Using MACE with MACE-MPA-0, I determine at which pressure the volume per atom of Ni3Sn2S2 (R-3m) is 16.389 Å³, to within 0.100 Å³. My calculations are restricted to the settings 0, 5, 10, 15 and 20 GPa, so I cannot evaluate any value in between.

I begin with a run at 10 GPa and obtain 14.945 Å³. So far the value is too low. It is known that pressure lowers the volume per atom. I therefore choose 5 GPa as the next setting and obtain 15.574 Å³.

A straight line through the last two runs reaches the target at about -1.5 GPa. The nearest available setting is 0 GPa, which gives 16.432 Å³. This is within the tolerance, so I stop here.